An elastic constant C44 to order: picking from crystals that contain manganese

The search covers 11 crystals that contain manganese, looking for one with an elastic constant C44 of 114.90 GPa, within 4.00 GPa. Each candidate is calculated separately with PBEsol in the unnamed code. From earlier calculations, the formation energy of each candidate is already known:

| candidate | structure | formation energy (eV/atom) |
|---|---|---|
| MnCo2 | cubic Laves | 0.1407 |
| Mn3Ge2Sn | P6/mmm | -0.1421 |
| Na6MnCl8 | Fm-3m | -1.7012 |
| Mn4Co3Pd | P4/mmm | 0.0286 |
| Mn6AlCuC2 | P4/mmm | -0.0807 |
| Mn2CoIrGe2 | P-6m2 | -0.1659 |
| Mn6AlAuC2 | P4/mmm | -0.1252 |
| VMn2Sn | Heusler | -0.0569 |
| Mn6AlAgC2 | P4/mmm | -0.0668 |
| Mn2ZnNi | P4/mmm | 0.0934 |
| K2MnCoF6 | P4/mmm | -2.3213 |

The search is guided by earlier results for crystals that contain manganese, in which a higher formation energy usually came with a higher elastic constant C44. For Mn6AlCuC2, the first candidate, the result is 83.70 GPa. The value falls short, which calls for a higher formation energy. Next comes Mn2ZnNi, with 0.0934 eV/atom, and it yields 117.53 GPa. This time the value, 117.53 GPa for Mn2ZnNi, lies within tolerance, so the search stops after two runs.